### Tuning the volume per atom of LaScO3 (P3m1) by pressure

For LaScO3 (P3m1), which pressure gives a volume per atom of 13.57 Å³ within 0.02 Å³? Calculations with r2SCAN in GPAW 26.7.0 decide. Only the settings 0, 1.5, 3 and 4.5 GPa are available for calculation.

Run 1 (0 GPa): 13.91 Å³. The value is too high. Given that pressure lowers the volume per atom, the appropriate next setting is 3 GPa. The run with 3 GPa gives 13.58 Å³. This is close enough to the target, and the search ends here after two runs.